**Finding the biaxial strain in the (001) plane that gives Ba3Ti2TaO9 (P4/mmm) the wanted density**

For Ba3Ti2TaO9 (P4/mmm), we search for the biaxial strain in the (001) plane that gives a density of 7.322 g/cm³, with a tolerance of 0.020 g/cm³. The calculations use PBEsol in VASP 6.6.1. The settings we are able to run are -2, -1, 0, +1 and +2 %, and no others.

We start at 0 % and get 7.125 g/cm³. The result so far is too low. Since stretching a crystal usually lowers its density, the next run uses -1 %, which gives 7.219 g/cm³. From the last two runs, a linear estimate puts the target at roughly -2.1 %. We run at -2 %, as close as we can get, and obtain 7.312 g/cm³. This value is close enough to the target, and we stop after three runs.